# Tuning the band gap of Li2S (antifluorite) through the strain along [111] under uniaxial stress

Calculations with GPAW 26.7.0, using PBEsol, are employed to determine the strain along [111] under uniaxial stress at which the band gap of Li2S (antifluorite) equals 3.167 eV to within 0.006 eV. Calculations are, however, available only at -3, -2, -1 and 0 %, so the answer must be drawn from these settings alone.

A first calculation at 0 % produces 3.205 eV. At the extreme setting tried first, the value came out too high. This leaves only the settings on one side of it, and of these -2 % is the next to be tried, yielding 3.128 eV. On a linear estimate, the target should be met at approximately -1.0 %. The closest setting on offer is -1 %, and there the result is 3.168 eV. This agrees with the target of 3.167 eV to within the tolerance, and the search ends after three runs.